## Biaxial strain in the (001) plane needed to reach a target strain normal to the plane for TaAs (I4_1md)

At which biaxial strain in the (001) plane does the strain normal to the plane of TaAs (I4_1md) reach 0.5 %, within 0.1 %? Calculations with PBE in CP2K 2026.2 answer this. Sampling is restricted to -1, -0.5, +0.5 and +1 %, with nothing in between.

At -1 %, the first run gives 1.1 %. The value so far is too high. Since a crystal that is stretched in a plane usually gets thinner across it, the next run moves to -0.5 %, which gives 0.5 %. Target reached: -0.5 % gives 0.5 %, close enough to 0.5 %, after two runs in all.